### Finding a crystal with a given band gap among crystals that contain oxygen

It was to be found which of 8 crystals that contain oxygen reaches a band gap of 1.825 eV, within 0.100 eV. For this, the candidates were calculated one at a time with rev-vdW-DF2, using CP2K 2026.2. The crystal structures had been relaxed with r2SCAN before these calculations were made.

The mean atomic mass is already known for every candidate and is listed below:

\begin{tabular}{lrr}
\hline
candidate & structure & mean atomic mass (u) \\
\hline
Mg4ZrSnO8 & P2/m & 31 \\
V2O5 & P2\_1/c & 26 \\
InAu3O2 & Pmma & 123 \\
ZrAl2O5 & Cmcm & 28 \\
Sr2TaAlO6 & P4/mmm & 48 \\
Sr2Hf2TeO5 & I422 & 74 \\
LiBiTeO6 & Imma & 49 \\
NaCO2 & P2\_1/c & 17 \\
\hline
\end{tabular}

The candidates were chosen with the help of earlier results for crystals that contain oxygen, in which a higher mean atomic mass mostly goes together with a smaller band gap.

The search was started with ZrAl2O5, which gave 4.846 eV. Too high a result was obtained, and the next candidate, Sr2Hf2TeO5, was picked for its higher mean atomic mass of 74 u. Its result is 1.785 eV. This lies within the tolerance, and the search was stopped after two runs, with this crystal as the result.